This example searches 11 crystals that contain nitrogen for a transverse speed of sound of 2.0 km/s, within 0.1 km/s. Using UPET with PET-OMat-S+D3(BJ), we calculate the candidates one by one.

The mean atomic mass is already known for every candidate and is listed in the table below.

```
candidate,structure,mean atomic mass (u)
Hf2CN4,P-3m1,60.7
AlGa2In3N6,P3m1,49.6
YAlInN3,P2_1,45.5
Sc3AlIn2N6,P2/m,39.6
Y2Sc3In2N7,R3m,45.7
ScInN2,Pmmn,46.9
AlBN2,P3m1,16.5
Y2InN3,P-3m1,55.8
YScIn2N4,Pmm2,52.4
Si3Ge3N8,R-3m,29.6
MgInSiN3,Cc,34.9
```

The choice is guided by earlier results for crystals that contain nitrogen. In these, a higher mean atomic mass mostly comes with a lower transverse speed of sound.

The search starts with YAlInN3, which gives 3.2 km/s. This is too high, so a crystal with a higher mean atomic mass comes next: Y2InN3, with 55.8 u. It gives 3.8 km/s. The result for Y2InN3 moved away from the target, against the rule of thumb. So the mean atomic mass is not all that counts. The search continues. Since the value exceeds the target, the next candidate should have a higher mean atomic mass. I chose Hf2CN4 (60.7 u) and obtained 2.0 km/s. This crystal therefore meets the target, and the search stops after three runs.